### Screening crystals of space group R3m by density

Among 10 crystals of space group R3m, one with a density of 7.3 g/cm³ is sought. The tolerance is 0.1 g/cm³. Candidates are calculated one after the other with optB86b-vdW in VASP 6.6.1.

Each candidate's mean atomic mass is given in the following table.

\begin{tabular}{lr}
\hline
candidate & mean atomic mass (u) \\
\hline
Bi4Te3S3 & 131.49 \\
Mg2Zn3SeS4 & 45.20 \\
InTe & 121.21 \\
InS & 73.44 \\
BiSb & 165.37 \\
InSe & 96.90 \\
GePb2C & 124.76 \\
WTeS & 114.50 \\
NiTe & 93.15 \\
InBiTeSe2 & 121.87 \\
\hline
\end{tabular}

Earlier results for crystals of space group R3m show a trend. Those with a higher mean atomic mass mostly have a higher density. This guides the choice. The rule applies only to crystals of space group R3m.

1. A first calculation for InSe gives 5.4 g/cm³.
2. The result is below the target. So a crystal with a higher mean atomic mass comes next: Bi4Te3S3, at 131.49 u. It yields 7.3 g/cm³.

That is the crystal looked for. No further candidates are needed.